The question here is which biaxial strain in the plane normal to [001] brings the minimum direct gap of MgS (rock salt) to 4.56 eV within 0.02 eV, and we address it with r2SCAN in the unnamed code. Because the runs could be performed only at 0, +0.5, +1, +1.5, +2, +2.5 and +3 %, the search for the wanted value is restricted to these settings.

The search opens with a run at +1.5 %, which gives 4.43 eV. Since the value is too low and one point gives no direction, we try +0.5 % next, which yields 4.57 eV. The result falls within the tolerance, which ends the search after two runs.